The aim here is to find at which pressure the density of states near the Fermi level of In3Co4Au (P-6m2) comes to 0.99 states/eV per atom, within 0.01 states/eV per atom. I answer this with PBEsol calculations in the unnamed code. Calculations can be carried out only at the following settings: 0, 2.5, 5 and 7.5 GPa.

I began at 0 GPa and obtained 1.08 states/eV per atom. Starting from an extreme setting gave a value that was too high. With every remaining setting on one side, 2.5 GPa was tried next, and the result was 1.02 states/eV per atom. The result approached the target but did not reach it. Going on to 7.5 GPa gave 0.94 states/eV per atom. From a linear estimate through the last two points, the target should lie at roughly 4.4 GPa. I chose 5 GPa as the nearest available setting, which gave 0.97 states/eV per atom. Neither 2.5 GPa nor 5 GPa brought the result within the tolerance, although these adjacent settings bracket the target of 0.99 states/eV per atom. The best of the two is 5 GPa, at 0.97 states/eV per atom. By linear interpolation, the target would be met at approximately 4.0 GPa.